The task is to pick, from 14 crystals that contain arsenic, one with a shear modulus of 25.57 GPa, allowing 1.00 GPa either way. The shear modulus of each candidate is calculated with PET-OMat-S in UPET 0.3.1, one at a time. The following table gives, for each candidate, the mean nearest-neighbour distance found in earlier calculations.

| candidate | mean nearest-neighbour distance (Å) |
|---|---|
| GaTlAsP (P3m1) | 2.53 |
| Al2Ga3As4P (R3m) | 2.45 |
| Al4In4Sb5As3 (P3m1) | 2.68 |
| CuRhAs (P-62m) | 2.49 |
| AlInAsP (Pmn2_1) | 2.45 |
| Al2GaB3As6 (Cm) | 2.20 |
| ZnSnAsP (Pmm2) | 2.47 |
| Ga2InAs2P (I-4m2) | 2.49 |
| Li6CoAs2 (P-62m) | 2.65 |
| GaIn2SbAs2 (Imm2) | 2.59 |
| AlGa3In4As4P4 (P1) | 2.48 |
| AlGa2In3Sb3As3 (P31m) | 2.65 |
| In5AsP3N (Cm) | 2.44 |
| V3As2Se3 (P-62m) | 2.51 |

A useful guide here comes from earlier results for crystals that contain arsenic. In these, a larger mean nearest-neighbour distance is mostly found together with a lower shear modulus, and we chose candidates accordingly.

1. First we calculate AlInAsP, which gives 34.97 GPa.
2. That is too high. The next candidate should have a larger mean nearest-neighbour distance, so we choose GaTlAsP, with 2.53 Å, and obtain 25.58 GPa.

That matches the target of 25.57 GPa, and so this crystal is the one sought. The search took two runs in total.